## Films that contain aluminium: selection by electron affinity

Among 13 films that contain aluminium, a crystal with an electron affinity of 2.45 eV, to within 0.09 eV, was sought. Candidates were calculated one after another with PBE, using VASP. The calculations used structures that had previously been relaxed with PBEsol. Previously calculated values of the band gap for the candidates were as follows.

\begin{tabular}{lrrr}
\hline
candidate & crystal structure & film & band gap (eV) \\
\hline
Al2B3N5(100) & C2 & 12.5 Å & 3.5 \\
AlN(110) & zinc blende & 9.3 Å & 2.6 \\
AlGa2As3(010) & Imm2 & 6.0 Å & 0.2 \\
Y3AlN4(11-20) & R-3m & 8.3 Å & 0.5 \\
LiAlO2(001) & P4\_12\_12 & 7.8 Å & 3.8 \\
Al2GaAs3(100) & I-4m2 & 4.0 Å & 1.8 \\
AlInTeC(11-20) & R3m & 7.1 Å & 0.4 \\
AlGa2AsP2(010) & Cm & 7.8 Å & 1.2 \\
AlH3(11-20) & R-3c & 6.6 Å & 2.3 \\
ScAlGaN3(110) & I4mm & 6.5 Å & 1.5 \\
ScAl2P3(11-20) & P-6m2 & 3.6 Å & 0.5 \\
Al3Sb2P(100) & Cmc2\_1 & 12.5 Å & 1.2 \\
AlGa2Sb2As(100) & Imm2 & 8.5 Å & 0.5 \\
\hline
\end{tabular}

In earlier results for films that contain aluminium, crystals whose band gap was larger mostly had a smaller electron affinity. Candidates were chosen with this in mind. Starting with AlGa2Sb2As(100), the calculation gave 4.13 eV. As the value exceeded the target, the next candidate was AlN(110), whose band gap was larger at 2.6 eV. The result was 3.07 eV. A linear estimate based on the last two results gave a band gap of about 3.8 eV. The candidate LiAlO2(001), with 3.8 eV, was closest and resulted in 2.47 eV. The crystal was therefore the one sought, and the search concluded.